We are looking among 12 crystals that contain boron for one with a Debye temperature of 828 K, to within 20 K. Each candidate is calculated separately with MACE-MPA-0 in MACE 0.3.16. The following table collects the mean nearest-neighbour distance of the candidates from earlier calculations.

| candidate | structure | mean nearest-neighbour distance (Å) |
|---|---|---|
| NaAl2Ag3B2S8 | C2 | 2.154 |
| Al5B2As5P2 | R3m | 2.296 |
| BP | zinc blende | 1.961 |
| LaNi3B2 | P6/mmm | 2.302 |
| Hf3TiB4 | Cmmm | 2.362 |
| Sc3SnB | Pm-3m | 2.511 |
| CrB2 | P6_3/mmc | 1.863 |
| ScAlGaBN4 | Aem2 | 1.752 |
| YZrCo6B4 | P6/mmm | 2.189 |
| TiNi5Si2B | Amm2 | 2.220 |
| Cr4BC | I422 | 2.137 |
| Al2BN3 | P3m1 | 1.723 |

A useful guide for crystals that contain boron: in earlier results, a larger mean nearest-neighbour distance mostly came with a lower Debye temperature. We choose candidates with this in mind. First up is YZrCo6B4, with a result of 597 K. Since we fell short, we look for a smaller mean nearest-neighbour distance. BP, at 1.961 Å, gives 821 K. The result lies within the tolerance, so this crystal is the one we wanted.